The question addressed here is at which pressure the lattice parameter c of Zr2Sn2SeS7 (P3m1) reaches 22.5948 Å, within 0.0400 Å, and it is answered by PET-OMat-S+D3(BJ) calculations in UPET. Calculations are available only at 0, 0.5, 1 and 2 GPa, so the answer can be given only in terms of these settings.

Starting at 0 GPa, the first run returns 23.4096 Å. The value obtained so far is too high, and since pressure usually shortens the lattice parameters, the next run was placed at 0.5 GPa, which gave 23.1631 Å. Drawing a straight line through the two most recent runs places the target at roughly 1.65 GPa, so the next run is made at the nearest available setting, 2 GPa, and gives 22.6162 Å. This lies within the tolerance of the target, and the search therefore ends here.

The complete sequence of runs set out above is given in the table below, from the first calculation to the last.

| pressure (GPa) | c (Å) |
|---|---|
| 0 | 23.4096 |
| 0.5 | 23.1631 |
| 2 | 22.6162 |